One at a time, candidates from 13 crystals that contain gallium are calculated with TASK in GPAW until one shows a minimum direct gap of 0.529 eV, within 0.100 eV. All structures used here had first been relaxed with PBE. The mean atomic mass of each candidate is already known and is listed below.

| candidate | structure | mean atomic mass (u) |
|---|---|---|
| GaAlAs2 | R3m | 61.6 |
| Ga2O3 | R-3c | 37.5 |
| GaAlAs2 | P-4m2 | 61.6 |
| Sc2GaN3 | P-3m1 | 33.6 |
| YGa2InO6 | R3 | 43.9 |
| AlGaIn2N4 | Pm | 47.8 |
| Ga2SbAs | P-4m2 | 84.0 |
| Ga4N3F3 | C2 | 37.8 |
| Ga4As3P | I-42m | 66.8 |
| GaN | NiAs type | 41.9 |
| GaInTe2 | I222 | 109.9 |
| GaAlSb2 | R3m | 85.1 |
| ScGaO3 | P6_3/mmc | 32.5 |

Earlier results for crystals that contain gallium show that those with a higher mean atomic mass mostly have a smaller minimum direct gap. This relation guides the choice among the candidates.

The calculation for the first candidate, Ga2O3, yields 4.146 eV.

This is too high, so a crystal with a higher mean atomic mass comes next: GaInTe2, with a mean atomic mass of 109.9 u. It gives 0.586 eV.

It is thus the crystal that was looked for.